**Crystals that contain lanthanum screened for band gap**

Among 13 crystals that contain lanthanum, the target is a band gap of 4.63 eV to within 0.20 eV. Calculations use LAK in VASP and treat one candidate at a time. The structures had been relaxed with r2SCAN before these calculations. The following table gives the known mean atomic mass of every candidate.

```
candidate     structure  mean atomic mass (u)
La4SeS3O4            Cm                 66.23
Ba2LaNbO6          C2/m                 60.25
La3AlO6            Amm2                 53.97
La2Al4Cu3Ag3       Amm2                 75.00
NaLaTi2O6          Imm2                 35.36
La3YO6               Pm                 60.16
La2Zr2O7          Fd-3m                 52.02
La2Zn6Sn3         P-62m                 93.29
LaTaPb2O6          C2/m                 83.03
LaLuY2O6             Pm                 58.77
LaLuTaNbO8           P2                 59.64
LaInO3             Pnma                 60.35
KLaZrTiO6           I-4                 41.31
```

Among crystals that contain lanthanum, a higher mean atomic mass has mostly gone with a smaller band gap in earlier results, and the search uses this as a guide.

The search begins with Ba2LaNbO6, which gives 3.74 eV. To bring the value up, La2Zr2O7 is chosen for its lower mean atomic mass of 52.02 u. It yields 4.67 eV. With this result the crystal in question is found, after two runs.